Calculations with PBE in the unnamed plane-wave code are used to identify which of 9 crystals that contain tungsten reaches an elastic constant C12 of 57 GPa, within 6 GPa. The candidates are treated one at a time.

Earlier calculations provide the formation energy of each candidate, as listed below.

\begin{tabular}{lr}
\hline
candidate & formation energy (eV/atom) \\
\hline
WGe2 (I4/mmm) & 0.07 \\
TaAlWC (R3m) & -0.20 \\
WC (wurtzite) & 0.42 \\
Li6WSiS8 (P-42m) & -0.99 \\
TaWC2 (P4/mmm) & -0.21 \\
Ru6WMo (P-6m2) & -0.06 \\
TaW3Si8 (I4/mmm) & -0.35 \\
WMoC (I-4m2) & -0.08 \\
WO3 (ReO3 type) & -2.13 \\
\hline
\end{tabular}

For crystals that contain tungsten, earlier work suggests a general tendency: where the formation energy is higher, the elastic constant C12 is mostly higher as well. The search makes use of this.

Beginning with WC, the elastic constant C12 is found to be 180 GPa. The result exceeds the target, and the search turns to a lower formation energy. The choice is Li6WSiS8, at −0.99 eV/atom, which yields 3 GPa. The target should lie near a formation energy of −0.56 eV/atom, by a straight line through the last two results. TaW3Si8 has −0.35 eV/atom, the nearest value left. The calculation gives 54 GPa. The result identifies this crystal as the one sought, which concludes the search.